Among 10 films that contain gallium, the aim was to find one with an ionisation energy of 5.7 eV within 0.1 eV. The ionisation energy was calculated for one candidate at a time with HSE06@PBE in GPAW 26.7.0. All crystal structures had been relaxed with PBEsol before these calculations. For each candidate, the band gap was already available from earlier calculations and is listed here.

| candidate | crystal structure | film | band gap (eV) |
|---|---|---|---|
| Ga2AsP(11-20) | P3m1 | 7.8 Å | 2.17 |
| Ga4Sb2AsP(010) | Cm | 8.3 Å | 1.36 |
| ZnGaPS(11-20) | R3m | 7.6 Å | 2.85 |
| AlGaO3(0001) | R-3 | 4.4 Å | 4.56 |
| Ga5Sb4As(100) | I-4 | 19.0 Å | 1.12 |
| GaIn3N4(10-10) | – | 12 Å, Ga at the surface | 0.89 |
| Ga3Sb2P(10-10) | – | 11 Å, P at the surface | 0.92 |
| AlGa2P2N(100) | Imm2 | 3.6 Å | 1.97 |
| Al4Ga2Sb3As3(11-20) | – | 9 Å, As at the surface | 1.36 |
| GaInO3(100) | C2/m | 12.7 Å | 3.41 |

Earlier results for films that contain gallium had shown a tendency for those with a larger band gap to have a higher ionisation energy as well, and the search made use of this.

A first calculation for Ga3Sb2P(10-10) yielded an ionisation energy of 5.2 eV. The result was too low, so a crystal with a larger band gap was chosen next: Ga4Sb2AsP(010), with a band gap of 1.36 eV. It gave 5.1 eV. With Ga4Sb2AsP(010), the value departed from the target, contrary to the guide. Since the band gap was evidently not the only influence, more candidates were tried. Since the value fell short of the target, the next candidate had a larger band gap. This was Ga2AsP(11-20) (2.17 eV), which gave 5.7 eV. This crystal met the requirement, and the search ended after three runs.